Which of 11 crystals that contain nitrogen has a longitudinal speed of sound of 4.851 km/s, within 0.200 km/s? The longitudinal speed of sound is calculated for one candidate at a time with GFN1-xTB in tblite. The table lists the volume per atom of every candidate, taken from earlier calculations.

```json
[
  {"candidate": "B7As2P3N2 (Imm2)", "volume per atom (Å³)": 10.55},
  {"candidate": "Ti4MoN3 (P6_3/mmc)", "volume per atom (Å³)": 11.54},
  {"candidate": "TiSi5N8 (R-3m)", "volume per atom (Å³)": 8.93},
  {"candidate": "HfSi4GeN8 (F-43m)", "volume per atom (Å³)": 9.89},
  {"candidate": "B4AsPN2 (P1)", "volume per atom (Å³)": 10.21},
  {"candidate": "Ga3InSbN3 (Pmm2)", "volume per atom (Å³)": 15.89},
  {"candidate": "AlGa7As6N2 (R3)", "volume per atom (Å³)": 18.83},
  {"candidate": "HfTi5C2N2 (C2)", "volume per atom (Å³)": 11.72},
  {"candidate": "AlB4N5 (R3m)", "volume per atom (Å³)": 6.93},
  {"candidate": "TiVCN (P4/mmm)", "volume per atom (Å³)": 8.79},
  {"candidate": "GaIn3AsN3 (Cm)", "volume per atom (Å³)": 18.01}
]
```

Within crystals that contain nitrogen, earlier results link a larger volume per atom to a lower longitudinal speed of sound in most cases. This points the search to the next candidate.

We begin with HfTi5C2N2. Its longitudinal speed of sound comes out as 6.546 km/s. The last value is too high. A larger volume per atom points to GaIn3AsN3, at 18.01 Å³, which gives 3.718 km/s. Based on a straight line through the last two values, the target lies at a volume per atom of approximately 15.49 Å³. The closest candidate not yet calculated is Ga3InSbN3, at 15.89 Å³, and its result is 4.774 km/s. The search ends with Ga3InSbN3: its value of 4.774 km/s meets the target.